Among 16 crystals that contain sulfur, we are looking for one with a maximum zone-centre phonon frequency without LO shift of 255.26 cm⁻¹, within 10.00 cm⁻¹. We compute the maximum zone-centre phonon frequency without LO shift for one crystal after another, using SevenNet-0 in SevenNet 0.13.0. We start from what earlier calculations tell us about the bulk modulus of each candidate:

| candidate | bulk modulus (GPa) |
|---|---|
| MgHg3Se2S2 (Amm2) | 44.7 |
| CdHgTeS (R3m) | 37.4 |
| LaTiSO2 (P4/mmm) | 143.1 |
| Sc2SeSO (P6_3mc) | 90.5 |
| MgCd4Se2S3 (Cm) | 64.3 |
| Zn3BeS4 (P3m1) | 72.5 |
| La2CdS4 (spinel) | 48.3 |
| Mg4Te2SeS (C2/m) | 55.9 |
| TaSO (Cmmm) | 192.7 |
| LaYTi2S6 (Fm-3m) | 106.5 |
| NaCoCuS2 (P3m1) | 42.8 |
| Mg3HgS4 (P3m1) | 50.7 |
| MgCd3Se2S2 (Amm2) | 46.4 |
| MnZn4S5 (P6_3mc) | 65.2 |
| Cd2SeSO8 (Pm) | 52.8 |
| CaMg2Sn2S5 (I4/mmm) | 56.3 |

For crystals that contain sulfur, earlier results suggest that a higher bulk modulus mostly goes with a higher maximum zone-centre phonon frequency without LO shift. That tells us which candidate to try.

Starting with TaSO, the maximum zone-centre phonon frequency without LO shift is 559.08 cm⁻¹.

Too high. LaYTi2S6, whose bulk modulus is 106.5 GPa, is lower in bulk modulus and gives 522.22 cm⁻¹.

The result exceeds the target, so a lower bulk modulus is needed. Mg4Te2SeS has 55.9 GPa and gives 252.75 cm⁻¹.

This result is close enough to 255.26 cm⁻¹, which makes it the crystal we were after.